This search looks for the biaxial strain in the (11-20) plane giving ZnCd3Se2S2 (R3m) a volume per atom of 27.334 Å³, with a tolerance of 0.080 Å³. Each run is a PET-OMat-S calculation in UPET 0.3.1. Runs can only be done at -3, -1.5, 0, +1.5 and +3 %. Nothing in between is available.

The first run, at 0 %, gives 26.419 Å³. +1.5 % was chosen next because stretching a crystal usually gives it more volume and the last value was too low. It comes out at 26.857 Å³.

The last two runs, joined by a straight line, point to roughly +3.1 %. Running at +3 %, the nearest available, gives 27.313 Å³. That is within the tolerance of the target, so the search stops here after three runs.

For the record, every run described above, oldest first:

```
strain (%)  volume per atom (Å³)
0                         26.419
1.5                       26.857
3                         27.313
```